Using VASP with PBEsol, a series of runs for Ti2Ga (P6_3/mmc) was made to locate the biaxial strain in the (0001) plane that gives a density of 6.02 g/cm³ to within 0.02 g/cm³. At -4.5, -3, -1.5 and 0 %, and at no other setting, runs could be performed.

Starting at 0 %, the calculation yields 5.89 g/cm³. It is known that stretching a crystal usually lowers its density. With the current value too low, −3 % is chosen next and yields 6.16 g/cm³. From a straight line through the two most recent results, the target should be met at roughly −1.4 %. At −1.5 %, the nearest available setting, the result is 6.02 g/cm³. The result meets the target of 6.02 g/cm³ within the tolerance, which ends the search.